The question is which of 10 crystals of space group P-3m1 has an elastic constant C12 of 26 GPa, within 1 GPa. We calculate the elastic constant C12 one candidate at a time with LDA in CP2K. Earlier calculations give the following volume per atom for each candidate.

| candidate | volume per atom (Å³) |
|---|---|
| In2S3 | 21.7 |
| Ga2SeS | 22.2 |
| Sc2AlN3 | 9.9 |
| Al2SeS | 22.4 |
| TiSnSe4 | 22.5 |
| Sc2Ge2Se5 | 22.2 |
| In2SeS | 26.8 |
| GaInSe2 | 26.0 |
| In2Se2S | 23.8 |
| Al2Ge2Se5 | 20.9 |

Earlier work on crystals of space group P-3m1 gives a useful rule of thumb: larger volume per atom, mostly lower elastic constant C12. That is what steers the next pick.

1. Starting with In2S3, we get an elastic constant C12 of 43 GPa.
2. That is too high, so we move to a crystal with a larger volume per atom: In2Se2S, at 23.8 Å³. It gives 38 GPa.
3. Too high. Next is GaInSe2, whose volume per atom is larger at 26.0 Å³, and it gives 25 GPa.

The search is done, since this crystal is the match. Total: three runs.